Which of 13 point defects in crystals that contain selenium has a change in volume per atom of 1.7 %, within 0.1 %? Candidates are calculated one after another with PET-OMat-S+D3(BJ), run in UPET.

Earlier calculations give the following values of distance to the site's neighbours for the candidates.

| candidate | crystal structure | defect | mean distance to neighbours (Å) |
|---|---|---|---|
| Ga4Se3S | P3m1 | P-doped, cell of 32 atoms | 2.322 |
| In4TeSeS2 | R3m | Bi-doped, cell of 32 atoms | 2.928 |
| In4Te2SeS | P3m1 | P-doped, −1% biaxial strain in the (0001) plane, cell of 32 atoms | 2.507 |
| Zn3SeS2 | P3m1 | In-doped, cell of 36 atoms | 2.560 |
| Mo2SeS3 | P2_1/m | Te-doped, cell of 24 atoms | 2.700 |
| W2Mo2Se7S | Cm | I-doped, cell of 24 atoms | 2.718 |
| Ga2In2Se3S | P3m1 | Pd-doped, cell of 32 atoms | 2.506 |
| Ga4TeSe3 | P3m1 | Sb-doped, cell of 48 atoms | 2.611 |
| WMoSe2S2 | P3m1 | Bi-doped, cell of 36 atoms | 2.854 |
| W2Mo2Se5S3 | P3m1 | In-doped, cell of 36 atoms | 2.680 |
| Ga3InSe3S | P3m1 | Hg-doped, cell of 32 atoms | 2.593 |
| InSe | P-6m2 | I-doped, cell of 32 atoms | 2.966 |
| Zn3Te2Se | I-4m2 | As-doped, cell of 30 atoms | 2.382 |

The choice was guided by earlier results for point defects in crystals that contain selenium: where the distance to the site's neighbours is larger, the change in volume per atom is mostly larger as well. The search starts with Bi-doped In4TeSeS2, for which a change in volume per atom of -0.4 % is obtained. Too low. Next comes I-doped InSe, whose distance to the site's neighbours is larger (2.966 Å). Result: 1.7 %. This crystal meets the target. The search was completed in two runs.